# Finding the biaxial strain in the plane normal to [001] that sets the width of the top valence band of TiO2 (rutile)

The task is to find the biaxial strain in the plane normal to [001] at which TiO2 (rutile) has a width of the top valence band of 1.62 eV, within 0.01 eV. Each trial is a PBEsol calculation in the unnamed plane-wave code. The settings at which a run can be made are 0, +0.6, +1.2, +2.4 and +3 %, and none besides.

The first run, at 0 %, gives 1.65 eV.

The opening run, at an extreme setting, gave too high a value. That leaves settings on a single side. Next is +0.6 %, with a result of 1.62 eV.

This lies within the tolerance, so we are finished after two runs.